For CoSn (P6/mmm), the Debye temperature is to reach 321.58 K, within 3.00 K. The share of Co replaced by Ir needed for this is found with PBEsol calculations in the unnamed code. Runs are available only at 0, 33.3, 66.7 and 100 %.

A first run is made at 66.7 %. The result is 330.05 K.
This is too high. One run does not show which way to go. So a second run is made at 0 %. It gives 390.11 K.
The result is further from the target than before. The search turns to 100 %, on the other side. It gives 314.11 K.
No setting meets the target of 321.58 K. It lies between the results for 66.7 % and 100 %, which are neighbours. Both miss the tolerance. The nearest result is 314.11 K, from 100 %. Linear interpolation puts the target at about 84 %.